We look for the biaxial strain in the (0001) plane that brings the electronic permittivity of MgZnO2 (P3m1) to 3.732 (tolerance 0.007), calculating with PBE in VASP. The calculations can be run at -1.5, 0, +1.5 and +3 % and at no other settings.

A first run at +1.5 % yields 3.809.

That is too high, and one run does not show which way to go, so a second run is made at -1.5 %. It gives 3.735. With this result inside the tolerance, the search is complete.